The task: among 12 films that contain magnesium, find a crystal with an ionisation energy of 7.57 eV, within 0.10 eV. GPAW 26.7.0 with PBE0@PBE calculates one candidate after another. A relaxation with PBEsol precedes these calculations and supplies the structures. We know the band gap of each candidate from earlier calculations, and the table shows these values.

```
candidate        crystal structure                     film  band gap (eV)
MgCdTe2(110)                 I-42d                    9.1 Å          3.423
Mg2CdO3(110)                I4/mmm                    4.4 Å          3.517
MgCdSe2(110)                 I-42d                    4.2 Å          4.028
KMgSb(10-10)                P6_3mc                    4.2 Å          2.150
MgZn2CdTe4(010)                 Cm                    4.4 Å          3.836
Mg2Ge(111)                       –  11 Å, Mg at the surface          1.531
MgZn2Te2Se(100)               Imm2                    8.5 Å          3.567
MgZnO2(010)                     Cm                    6.5 Å          4.645
SrMgO2(001)                   Pnma                   16.3 Å          5.155
MgGeN2(100)                 Pna2_1                   13.7 Å          3.424
Mg2PCl(11-20)                P-6m2                    6.7 Å          3.131
CaMg2Bi2(0001)               P-3m1                   22.8 Å          1.791
```

Earlier results for films that contain magnesium show that those with a larger band gap mostly have a higher ionisation energy, and this guides the choice of the next candidate.

We begin with MgGeN2(100) and obtain 6.15 eV.

Too low, so we pick a crystal with a larger band gap, namely MgZnO2(010) at 4.645 eV. It yields 7.58 eV.

This crystal is therefore the one the search looks for.